# A beginner's guide to choosing among crystals that contain gallium by band gap

The task is to pick, from 14 crystals that contain gallium, the one whose band gap is 0.62 eV within 0.10 eV. We work through the candidates one by one, using HSE06 in VASP 6.6.1. Before these calculations, the crystal structures had been relaxed with a different method, LDA.

We already have the mean atomic mass for all the candidates, as listed here.

| candidate | structure | mean atomic mass (u) |
|---|---|---|
| Ga2CS | P3m1 | 45.9 |
| GaInSbAs | P3m1 | 95.3 |
| Ga4Ge | R-3m | 70.3 |
| ScAl6Ga3In2P12 | P1 | 42.4 |
| AlGaO3 | R-3 | 28.9 |
| GaInBiAs | P3m1 | 117.1 |
| AlGa4As3P2 | R3m | 59.3 |
| GaAs | zinc blende | 72.3 |
| Ga4SbP3 | Amm2 | 61.7 |
| AlGaIn4As6 | P3m1 | 83.8 |
| Al3Ga3As5P | P3m1 | 58.0 |
| AlGaSbAs | P3m1 | 73.3 |
| GaInAs2 | P-4m2 | 83.6 |
| GaN | zinc blende | 41.9 |

Earlier results tell us something helpful about crystals that contain gallium: those with a higher mean atomic mass mostly have a smaller band gap. We let this guide the search.

The first candidate is GaInBiAs, and its band gap comes out as 0.00 eV. The result is below the target. Following the rule of thumb, we move to a lower mean atomic mass and choose AlGaIn4As6 (83.8 u), which gives 0.76 eV. From a linear estimate through the last two points, the target lay near a mean atomic mass of 89.9 u. The nearest candidate left was GaInSbAs, with 95.3 u. Its result was 0.63 eV. This lies within the tolerance, so the search ends with this crystal.